At which strain along a shortest lattice vector under uniaxial stress does the ionisation energy of TiBr2 (single layer) reach 4.58 eV, within 0.01 eV? We answer this with r2SCAN calculations in GPAW. Calculations are available only at -1.2, 0, +1.2 and +2.4 %.

The first run, at 0 %, gives 4.61 eV.

The result lies above the target. To find the direction, we calculate at +1.2 % and obtain 4.58 eV. This satisfies the tolerance, and the search is complete after two runs.